## Searching crystals of space group R3m for a wanted formation energy

The task is to find, among 11 crystals of space group R3m, a crystal with a formation energy of -0.3517 eV/atom within 0.0200 eV/atom. We calculate one candidate after another with PBEsol+D3, using SIESTA.

The table below lists the known mean atomic mass of each candidate.

\begin{tabular}{lr}
\hline
candidate & mean atomic mass (u) \\
\hline
Al3In2As3P2 & 59.7 \\
Ga4Se3S & 68.5 \\
Ga2SeS & 62.6 \\
Ga4SbAsP2 & 67.2 \\
MgCd7O8 & 58.7 \\
In2TeSe & 109.1 \\
Al4Se3S & 47.1 \\
MgGaInSe4 & 75.0 \\
CdHgTeS & 118.2 \\
ZnSnSe2 & 85.5 \\
Cd5Se2S3 & 81.6 \\
\hline
\end{tabular}

To choose the next candidate, I rely on earlier results for crystals of space group R3m: those with a higher mean atomic mass mostly have a higher formation energy.

For the first candidate, Ga4Se3S, we obtain -0.6254 eV/atom. With the result below the target, we turn to a higher mean atomic mass. The candidate ZnSnSe2 has a mean atomic mass of 85.5 u and gives -0.3443 eV/atom. That is close enough to -0.3517 eV/atom, and the search ends with this crystal.